Screening point defects in crystals that contain oxygen by change in volume per atom

To find a change in volume per atom of 0.9 %, within 0.1 %, among 15 point defects in crystals that contain oxygen, we evaluate the candidates one at a time with PBEsol+U in SIESTA.

Previous calculations fix the distance to the site's neighbours of every candidate. The table below gathers these results.

| candidate | crystal structure | defect | mean distance to neighbours (Å) |
|---|---|---|---|
| NiMoO4 | P2/c | Cu-doped, cell of 24 atoms | 2.064 |
| TiO2 | I4_1/amd | Al-doped, +2.4% biaxial strain in the (001) plane, cell of 24 atoms | 1.772 |
| InCuO2 | P6_3/mmc | Pb-doped, cell of 32 atoms | 2.330 |
| WO3 | P6/mmm | 16.7% Mn | 1.893 |
| Zr2N2O | Immm | 25% V, +3% biaxial strain in the (100) plane | 2.008 |
| ZrHf3O8 | P-42m | Ti-doped, cell of 24 atoms | 1.908 |
| CsCuO2 | Cmcm | 25% Zn | 1.909 |
| Li2Ti6O13 | C2/m | 3.85% N | 2.091 |
| RhAgO2 | R-3m | 14.3% Mn | 1.991 |
| ZrHf2TiO8 | Pmm2 | 12.5% N | 2.095 |
| ZnSnO3 | R-3 | Nb-doped, cell of 40 atoms | 2.021 |
| LaCuO2 | R-3m | Zn-doped, cell of 32 atoms | 1.871 |
| CdTiO3 | R-3 | 16.7% N | 2.019 |
| Li4H3BrO3 | P2_1/m | 12.5% Co | 2.127 |
| Mg2SnO4 | spinel | In-doped, cell of 28 atoms | 2.067 |

The choice follows a trend from earlier results for point defects in crystals that contain oxygen: those with a larger distance to the site's neighbours mostly have a larger change in volume per atom.

For the first candidate, Zn-doped LaCuO2, the calculation gives 0.6 %. Too low, so we pick a crystal with a larger distance to the site's neighbours. The choice is Ti-doped ZrHf3O8, at 1.908 Å, which gives -1.5 %. The result for Ti-doped ZrHf3O8 moves away from the target, against the rule of thumb, so the distance to the site's neighbours is not all that matters. The search goes on. Since the value is too low, the search moves to ZrHf2TiO8 with 12.5% N, whose distance to the site's neighbours is larger at 2.095 Å. Its result is 1.0 %. With this result, the search has found the crystal it looks for.